This section follows a search for the uniaxial strain along x that brings the volume per atom of Zr (hcp) to 23.49 Å³, with a tolerance of 0.04 Å³, based on r2SCAN runs in the unnamed code. Runs are available at -3, -2.5, -2, -1.5, -1, -0.5 and 0 % and at no other settings, which means the setting in question can only be one of these.

Starting at −1 %, the calculation gives 23.27 Å³. It is known that stretching a crystal usually gives it more volume. With the current value too low, this pointed the search toward −0.5 %, and the run there gave 23.39 Å³. A linear estimate from the last two results places the target near −0.08 %. The closest setting available is 0 %, where the value is 23.51 Å³. That is close enough to 23.49 Å³ to fall within the tolerance, and no further runs were needed.